The goal is a lattice parameter c of 7.053 Å for MgCdS2 (P3m1), with a tolerance of 0.020 Å, and the setting we vary is the share of S replaced by Se. Each run is an LAK calculation in VASP. Runs exist for 0, 16.7, 66.7, 83.3 and 100 %. Those are the only settings we can pick from.

So first we try 66.7 %. That gives 6.932 Å. The result is too low. To find out which direction helps, we make a second run at 16.7 %, which comes out at 6.765 Å. Wrong direction. So we switch to the other side and try 83.3 %, which gives 6.996 Å. A straight line through the last two results hits the target at roughly 100 %. The nearest setting to that is 100 %, which gives 7.043 Å. This result is within the tolerance, which ends the search.